A target effective electron mass sought within crystals that contain lithium

The question addressed here is which of 10 crystals that contain lithium reaches an effective electron mass of 0.41 mₑ, with a tolerance of 0.01 mₑ. It is answered by calculating the effective electron mass with PBE in GPAW 26.7.0, candidate by candidate.

For each candidate, the band gap is available from earlier work and appears in the table below.

```
candidate        structure  band gap (eV)
Li2Ag2BrCl3           Pmm2            2.0
Na3Li3P2              P3m1            1.1
NaLiSe        half-Heusler            2.5
Li8Te3O              Pm-3m            1.5
NaLiH2S2              Pccm            3.4
LiBS2                I-42d            2.5
Cs2LiSbI4Br2            Pm            0.5
CsLiBrCl               R3m            4.2
LiInTe2              P-4m2            0.8
LiGaSeS         I2_12_12_1            2.4
```

Earlier results for crystals that contain lithium show that those with a larger band gap mostly have a larger effective electron mass. This trend guides the choice of the next candidate.

Calculated first, NaLiSe gives an effective electron mass of 0.26 mₑ. Too low. The search turns to CsLiBrCl, whose band gap of 4.2 eV is larger, and finds 0.41 mₑ. With this result inside the tolerance, the crystal sought has been found after two runs.